Task: find the strain along [0001] under uniaxial stress at which Mg2Cd3Te5 (R3m) has a uniaxial stress of 0.5 GPa (tolerance 0.1 GPa). Calculations are run with PBEsol in VASP 6.6.1. No settings other than -2, -1, +1 and +2 % can be run.

Run 1, at -1 %: -0.5 GPa. Because more stretching needs more tensile stress, and the value obtained so far is too low, the search was moved to +2 %. This run gave 1.0 GPa.

The linear estimate is about +1.0 %. Nearest setting: +1 %. Result: 0.5 GPa. The result lies within the tolerance of the target, so the search was ended after three runs.